For Ni2Pt2Si3Ge (Pm), which biaxial strain in the (010) plane brings the mean nearest-neighbour distance to 2.3653 Å, within 0.0005 Å? We calculate it with PBEsol, using VASP. The settings we can actually compute are -2.4, -1.6, -0.8 and 0 %, and no others.

Starting from 0 %, we obtain 2.3720 Å. The current value is too high, and stretching a crystal usually moves its atoms apart. So the next run uses −1.6 %. The result is 2.3654 Å. The search ends at −1.6 % with 2.3654 Å, after two runs.